Identifying a crystal with a specified band gap among crystals that contain scandium

We looked for a band gap of 1.201 eV, within 0.200 eV, among 11 crystals that contain scandium. One candidate at a time was calculated with LDA in VASP. The mean nearest-neighbour distance of each candidate is known from earlier calculations and is listed below.

```
candidate           mean nearest-neighbour distance (Å)
YSc2InN4 (P4/mmm)                                 2.254
LuScV2O8 (I-4m2)                                  1.775
ScCdS2Cl (P2/m)                                   2.524
ScAl2GaN4 (R-3m)                                  2.067
Sc2InN3 (Immm)                                    2.206
ScAl2GaP4 (Pm)                                    2.365
ScAg3C (Pm-3m)                                    2.305
Sc2TiGeO6 (R3)                                    1.984
LuScAl2O6 (P-3m1)                                 1.903
ScAl3C3 (P6_3/mmc)                                2.046
NaScO2 (R-3m)                                     2.175
```

The search is guided by a trend seen in earlier results for crystals that contain scandium. In these, a larger mean nearest-neighbour distance is mostly accompanied by a smaller band gap.

For the first candidate, LuScV2O8, the band gap came out as 2.691 eV. Since the value was above the target, we chose a crystal with a larger mean nearest-neighbour distance. The choice was Sc2TiGeO6, at 1.984 Å, which gave 1.621 eV. From the last two results, a linear estimate puts the target at a mean nearest-neighbour distance of roughly 2.066 Å. Among those left, ScAl2GaN4 is nearest with 2.067 Å. It yielded 1.137 eV. It is therefore the crystal that was looked for. The search required three runs.